Calculations with r2SCAN, performed in the unnamed code, are used to determine the biaxial strain in its plane at which B2PN (single layer) attains an ionisation energy of 5.33 eV, within 0.04 eV. Runs are restricted to the settings -3, -1.5, 0, +1.5 and +3 %.

The search begins at 0 %, where the result is 5.01 eV. With the value too low and the trend unknown, the next run is placed at -1.5 %, giving 4.80 eV. The previous step took the value away from the target. On the other side, at +1.5 %, the result is 5.22 eV. Since the last step moved toward the target without reaching it, the setting is taken further, to +3 %, giving 5.41 eV. No available setting met the tolerance. The target of 5.33 eV lies between the results for the neighbouring settings +1.5 % and +3 %, but neither falls within the tolerance. The closer of the two is +3 %, with 5.41 eV. Linear interpolation between the two results places the target at about +2.4 %.